### Search over biaxial strain in the (010) plane for a prescribed in-plane stress of WMo3S8 (Pmm2)

Using VASP with PBE+D3(BJ), we determined which biaxial strain in the (010) plane brings the in-plane stress of WMo3S8 (Pmm2) to 7.72 GPa, allowing a deviation of 0.90 GPa. Runs are available at -3, -1.5, +1.5 and +3 % and at no other settings.

We began at -1.5 %, which yields -4.57 GPa. The value obtained so far is too low. Since more stretching needs more tensile stress, the next run was made at +3 %, which gives 7.75 GPa. As this falls within the tolerance, the search stops, having taken two runs in total. An interpolation of the results places the exact target of 7.72 GPa at about +2.99 %.